# Biaxial strain in the (001) plane needed for a given volume per atom in MnIr (P4/mmm)

For MnIr (P4/mmm), the aim is to locate the biaxial strain in the (001) plane at which the volume per atom equals 12.72 Å³ within 0.01 Å³. The runs below were done with PBEsol in the unnamed code. For this question the available runs cover 0, +0.5, +1 and +1.5 % only.

A first calculation at 0 % returns 12.63 Å³. Given that stretching a crystal usually gives it more volume, a result that is too low calls for a move toward +0.5 %. The run there gives 12.71 Å³. With this the result falls inside the tolerance, so no further runs are needed.